**Locating the biaxial strain in the (0001) plane at which HgSe (P3_221) attains a required density**

At which biaxial strain in the (0001) plane does the density of HgSe (P3_221) come to 8.81 g/cm³ within 0.01 g/cm³? This was determined from a series of SevenNet-l3i5+D3(BJ) calculations performed with SevenNet. Runs are available at -1, -0.5, 0, +0.5 and +1 % and at no other settings.

A calculation at -0.5 % gives a value of 8.92 g/cm³. The current value is too high. As stretching a crystal usually lowers its density, the appropriate next setting is +0.5 %, and this yields 8.84 g/cm³. A linear estimate based on the last two points places the target near +0.87 %. We therefore ran at +1 %, the closest setting available, and obtained 8.80 g/cm³. This lies within the tolerance, and the search ends here.